# Finding the biaxial strain in the (110) plane that gives TiAlIrRu (P4mm) a chosen minimum optical phonon frequency

At which biaxial strain in the (110) plane does the minimum optical phonon frequency of TiAlIrRu (P4mm) come to 130 cm⁻¹, within 2 cm⁻¹? The following runs with r2SCAN in GPAW settle this. In this workflow the setting can take the values 0, +1.2, +2.4 and +3.6 % and nothing in between.

Our first setting is 0 %. The result is 144 cm⁻¹. With the first result too high and the first setting already at the edge of the range, there is only one direction left to search. Running +2.4 % next gives 125 cm⁻¹.

The target is bracketed by the runs at 0 % and +2.4 %. A run at +1.2 %, in between, gives 134 cm⁻¹. The search ends without a setting inside the tolerance. The target of 130 cm⁻¹ falls between the results of +1.2 % and +2.4 %, two neighbouring settings, but neither lands close enough. The better of them is +1.2 %, at 134 cm⁻¹. Linear interpolation between the two results gives about +1.7 % for the target.